### Finding the biaxial strain in the (0001) plane that gives Ti4AlInC2 (P-6m2) a chosen in-plane stress

Calculations with PET-OMAD-S in UPET 0.3.1 are used to find the biaxial strain in the (0001) plane at which Ti4AlInC2 (P-6m2) has an in-plane stress of 6.40 GPa. A deviation of up to 0.80 GPa is accepted. The search is limited to the settings -3, -1.5, +1.5 and +3 %, since runs are possible there and nowhere else.

The first run, at -3 %, gives -10.00 GPa. The current result is too low, and more stretching needs more tensile stress. The search therefore continues with -1.5 %, which gives -4.83 GPa. A straight line through the last two points crosses the target at about +1.8 %. Of the available settings, +1.5 % is nearest. It gives 4.41 GPa. That step went the right way, though not far enough. A run at +3 %, further in the same direction, gives 8.55 GPa. No available setting meets the target. The neighbouring settings +1.5 % and +3 % give results on either side of 6.40 GPa, but both miss the tolerance. Closest is +1.5 %, at 4.41 GPa. Linear interpolation puts the target at about +2.2 %.